The question was which of 11 crystals that contain vanadium comes to a Young's modulus of 177.9 GPa, within 9.0 GPa. I calculated the Young's modulus one candidate at a time with PET-OMat-S in UPET. Earlier calculations give the formation energy for every candidate, and I have collected these in the following table.

```
candidate    structure  formation energy (eV/atom)
V2Mo8Si3Ge3         C2                      -0.315
Ti2VC3            Immm                      -0.751
VAlC2           P6_3mc                       0.118
VMnC             I-4m2                      -0.209
NbV2C             Cmcm                      -0.362
ThV2H2          P6/mmm                       0.041
ZrV3N4            Cmmm                      -1.155
NbVC              P2/m                      -0.467
Nb5V2             C2/m                       0.063
VAlMo             I4mm                      -0.198
TaVNi6          P2_1/m                      -0.291
```

Since earlier results for crystals that contain vanadium show that a higher formation energy mostly comes with a lower Young's modulus, I let this guide the choice.

My first choice was VMnC, and its Young's modulus turned out to be 197.5 GPa. Since the result was above the target, I moved to VAlMo, with a higher formation energy of -0.198 eV/atom, and got 174.0 GPa. This is therefore the crystal the search was meant to find, reached after two runs.